## Finding the biaxial strain in the (11-20) plane that gives Mg2SeS (R-3m) a set minimum optical phonon frequency

At which biaxial strain in the (11-20) plane does Mg2SeS (R-3m) reach a minimum optical phonon frequency of 139.54 cm⁻¹, within 0.90 cm⁻¹? PBEsol calculations in VASP answer this. The search is restricted to the settings -2.4, -1.2, 0, +1.2 and +2.4 %.

A first run at −2.4 % yields 141.14 cm⁻¹. Since the first run, at an end setting, already gave a value that is too high, only one side is left. Next: −1.2 %, giving 138.91 cm⁻¹. This lies within the tolerance. Done after two runs.